# Crystals that contain indium: picking a crystal with the desired band gap

The target is a band gap of 2.3 eV, with a tolerance of 0.1 eV, among 10 crystals that contain indium. Each candidate is calculated separately with HSE06 in the unnamed plane-wave code. All geometries come from an earlier relaxation with PBEsol. Every candidate has a known mean atomic mass, shown in the following table.

| candidate | mean atomic mass (u) |
|---|---|
| BaHfIn2O6 (P4/mmm) | 64 |
| YSc2InAs4 (I4/mmm) | 74 |
| MnInNiRh (Pmmm) | 83 |
| Sc2Ga5InN8 (P-42m) | 42 |
| YInO3 (R3c) | 50 |
| ScIn3N4 (R3m) | 56 |
| Al3GaIn2P6 (Cm) | 47 |
| In3Au (Pmm2) | 135 |
| Sc5InN6 (P2/m) | 35 |
| GaIn3Sb3N (Pm) | 99 |

Earlier results for crystals that contain indium show that those with a higher mean atomic mass mostly have a smaller band gap. That guides the choice of the next candidate. I started with Sc2Ga5InN8 and got a band gap of 3.3 eV. The last result lies above the target. Going to a higher mean atomic mass, the choice is BaHfIn2O6 with 64 u, giving 2.3 eV. With this result inside the tolerance, the search is complete after two runs.